vdW-DF-C09 calculations in SIESTA 5.4.2 are used to find at which biaxial strain in the (0001) plane the volume per atom of Cd4TeS3 (P3m1) equals 26.563 Å³, within 0.050 Å³. The accessible settings are limited to -3.6, -2.4, -1.2 and 0 %, and no intermediate values can be run.

At −1.2 %, the first run gives 26.903 Å³. It is known that stretching a crystal usually gives it more volume. With the current value too high, the search moves to −2.4 %, and the run returns 26.558 Å³. This meets the target of 26.563 Å³ within the tolerance, and no further runs are needed after two runs.